The aim is to find the pressure that gives TaSbO5 (Cmmm) a mean nearest-neighbour distance of 1.867 Å, to within 0.006 Å. We run calculations with PBE in Quantum ESPRESSO to find it. Only the following settings are possible for the runs: 0, 5, 10 and 20 GPa.

The first result, at 0 GPa, is 1.920 Å. The value so far is too high. We know that pressure usually brings the atoms closer together. So the next run used 5 GPa. It gave 1.898 Å. We draw a straight line through the last two results. It meets the target at about 12.0 GPa. So we run at 10 GPa, the closest available setting, and get 1.879 Å. The direction was right, but the step was too small. A run at 20 GPa, further along, gives 1.848 Å. 10 GPa and 20 GPa are neighbouring settings. Their results enclose the target of 1.867 Å. Still, both miss the tolerance. The nearer result is for 10 GPa, at 1.879 Å. A straight line between them meets the target at about 13.9 GPa.